At which share of Zn replaced by Mg does the mean nearest-neighbour distance of Zn2HgSe3 (Imm2) reach 2.496 Å, within 0.005 Å? Calculations with PBEsol in VASP answer this. We can compute the crystal only at 0, 25, 50, 75 and 100 %.

The search opens at 100 % with a result of 2.584 Å.
The search starts at an extreme setting, and the value there is too high. That leaves only one direction to go. Setting 50 % comes next and yields 2.498 Å.
This result lies close enough to the target of 2.496 Å, and the search ends after two runs.